Worked example: the biaxial strain in the (001) plane at which W3O8 (Cmmm) reaches a given density

The task is to find the biaxial strain in the (001) plane at which W3O8 (Cmmm) has a density of 8.925 g/cm³, within 0.030 g/cm³. Each trial is a PBE calculation in GPAW. It should be borne in mind that the computations are limited to -1.5, -0.75, 0, +0.75 and +1.5 %.

We begin at 0 % and obtain 8.791 g/cm³.

Our value is too low at this stage. Since stretching a crystal usually lowers its density, the next setting to try is -0.75 %, and it gives 8.919 g/cm³.

We are within the tolerance, so the search is complete.